The aim here is to find the biaxial strain in the (0001) plane at which SiO2 (P6_222) has an in-plane stress of −0.5 GPa, within 0.1 GPa, using Vashishta calculations in LAMMPS. Only the settings -1, -0.5, +0.5 and +1 % are available for runs in this workflow.

The search begins with a run at +1 %. The result is 0.8 GPa. Because more stretching needs more tensile stress and the current value is too high, the workflow selects −0.5 % as the next setting. It returns −0.4 GPa. As this falls within the tolerance, the search is complete after two runs.